This search goes through 11 crystals of two elements to find one with an effective electron mass of 0.606 mₑ, within 0.020 mₑ. Candidates are calculated one by one with PBE, using GPAW. The crystal structures were relaxed beforehand with a different method, PBEsol. Earlier calculations give the band gap of each candidate, as listed below.

\begin{tabular}{lr}
\hline
candidate & band gap (eV) \\
\hline
Al2O3 (C2/m) & 4.7 \\
TiO2 (P4\_2/nmc) & 2.5 \\
PbF2 (P4\_12\_12) & 4.2 \\
InP (zinc blende) & 0.7 \\
BeO (wurtzite) & 7.6 \\
SiO2 (P3\_121) & 5.9 \\
NiF2 (rutile) & 1.3 \\
ZnO (wurtzite) & 0.8 \\
In2O3 (Ia-3) & 1.1 \\
SiC (zinc blende) & 1.4 \\
BaTe (rock salt) & 1.5 \\
\hline
\end{tabular}

Among crystals of two elements, a larger band gap mostly goes with a larger effective electron mass, as earlier results show. We use this to choose among the candidates.

1. Starting with ZnO, we obtain 0.146 mₑ.
2. To raise the result, we choose a larger band gap. The candidate BaTe (1.5 eV) gives 0.368 mₑ.
3. Linear estimate from the last two results: band gap about 2.3 eV. The nearest remaining candidate, TiO2 at 2.5 eV, gives 0.722 mₑ.

No crystal was found. To see why the search stops, compare two facts. First, the results so far and the search rule require a band gap between 1.5 eV and 2.5 eV. Second, none of the candidates not yet tried lies in that range. The result nearest to the range was 0.722 mₑ, for TiO2.